### Selecting from films with (0001) faces by work function

Which of 10 films with (0001) faces has a work function of 3.44 eV, within 0.07 eV? We calculate the work function for one candidate at a time, with LDA in SIESTA 5.4.2. Earlier calculations give the mean nearest-neighbour distance of each candidate. The table lists them.

```
candidate        crystal structure                     film  mean nearest-neighbour distance (Å)
Mg3Ag3Au2(0001)                  –  10 Å, Mg at the surface                                2.807
In3Ni2(0001)                 P-3m1                    5.3 Å                                2.627
Rh(0001)                       hcp                    8.7 Å                                2.625
Mg(0001)                      R-3m                   13.1 Å                                3.124
Al2Tl3(0001)                     –  14 Å, Al at the surface                                3.081
Sb(0001)                      R-3m                   14.7 Å                                2.919
Co(0001)                         –  10 Å, Co at the surface                                2.368
Tl3Cd2(0001)                     –  14 Å, Cd at the surface                                3.172
Rh2O3(0001)                   R-3c                    4.7 Å                                1.930
Tl(0001)                         –  14 Å, Tl at the surface                                3.273
```

For films with (0001) faces, earlier results link the two properties: when the mean nearest-neighbour distance is larger, the work function is mostly smaller. We choose candidates with this in mind. Candidate one is Mg3Ag3Au2(0001). The calculation gives 3.99 eV. The result lies above the target. The next candidate needs a larger mean nearest-neighbour distance. We take Mg(0001) (3.124 Å) and get 3.39 eV. So this crystal is the one we want. The search ends.